**Searching over the pressure for a chosen volume per atom of ZrB2 (P6/mmm)**

At what pressure does ZrB2 (P6/mmm) get a volume per atom of 8.3 Å³, within 0.1 Å³? Calculations with PBE in the unnamed plane-wave code answer that. Keep in mind that calculations could only be done for 0, 7, 30 and 75 GPa.

Starting at 0 GPa, the result is 10.3 Å³. The value so far is too high. Since pressure lowers the volume per atom, the next setting to try is 7 GPa, which gave 10.0 Å³. Based on a straight line through the previous two runs, about 46.7 GPa should do it. Running at 30 GPa, the nearest option, gives 9.3 Å³. From a linear estimate through the last two runs, the target should be near 62.9 GPa. The closest available setting, 75 GPa, gives 8.3 Å³. Close enough: the result is within tolerance, and four runs were needed in total.

If you want to check the numbers, every run is in the table below, in the order of the steps above.

```
pressure (GPa)  volume per atom (Å³)
0                               10.3
7                               10.0
30                               9.3
75                               8.3
```